Calculations with PBEsol in the unnamed code, one candidate at a time, are used to find which of 12 films that contain chromium has a net spin moment per atom of 0.20 μB, within 0.04 μB.

Before the search, we gather the mean nearest-neighbour distance of each candidate from earlier calculations into a table.

```
candidate         crystal structure                     film  mean nearest-neighbour distance (Å)
Zr4CrN5(010)                   Immm                    9.0 Å                                2.159
CrFe2(10-10)                  P-3m1                   13.7 Å                                2.367
CsCrS2(11-20)                  R-3m                    7.3 Å                                2.569
VMn2CrAs4(010)                    –   12 Å, V at the surface                                2.352
Cr3Fe4Ni2(10-10)                  –  10 Å, Ni at the surface                                2.358
Cr2Te3(11-20)                   R-3                   13.5 Å                                2.643
Cr2GaC(10-10)              P6_3/mmc                    4.9 Å                                2.103
Cr2Mo5B14(11-20)                  –  11 Å, Cr at the surface                                1.921
CrCoSi2(001)                   P2_1                   13.6 Å                                2.299
CrB(001)                       Cmcm                    5.8 Å                                1.927
TiCrCN(11-20)                   R3m                    7.4 Å                                1.895
Y4CrNi3(001)                      –  11 Å, Cr at the surface                                2.657
```

Among films that contain chromium, a larger mean nearest-neighbour distance mostly goes with a larger net spin moment per atom, according to earlier results. This helps us choose the next candidate.

We start with VMn2CrAs4(010). The calculation gives 0.79 μB.

The result is above the target. The next candidate should have a smaller mean nearest-neighbour distance, so we take CrB(001) (1.927 Å) and obtain 0.27 μB.

This is too high, so we turn to a crystal with a smaller mean nearest-neighbour distance: TiCrCN(11-20), with 1.895 Å. It gives 0.19 μB.

Since this crystal meets the target, the search is finished after three runs.